## Finding the pressure that gives TiAg (P4/nmm) the lattice parameter a we want

We run UPET with PET-OMat-S on TiAg (P4/nmm) and change the pressure until the lattice parameter a lands on 2.873 Å, within 0.003 Å. The runs are limited to 0, 1.5, 3 and 6 GPa, and nothing in between.

Our first try is at 0 GPa, and it comes out at 2.928 Å. Right now we are too high. Here the physics helps: pressure usually shortens the lattice parameters. That points us to 3 GPa, which gives 2.900 Å. If we draw a straight line through the last two points, it reaches the target near 5.9 GPa. We run the closest available setting, 6 GPa, and get 2.873 Å. With 2.873 Å at 6 GPa, we meet the target of 2.873 Å and stop.

The table below lists every run from above, in the order we ran them.

```
pressure (GPa)  a (Å)
0               2.928
3               2.900
6               2.873
```